For KF (rock salt), we need the strain along [001] under uniaxial stress at which its volume per atom comes to 18.845 Å³ within 0.020 Å³. We find it with PBEsol runs in VASP 6.6.1. Runs can only be done at -2, -1, 0, +1 and +2 %.

First, at 0 %: 18.710 Å³. Next comes +2 %, chosen because stretching a crystal usually gives it more volume and the value so far is too low. This run gives 18.958 Å³. Next, a linear estimate: about +1.1 %. The nearest available setting is +1 %, and it gives 18.833 Å³. Since this falls within the tolerance, no further run is needed.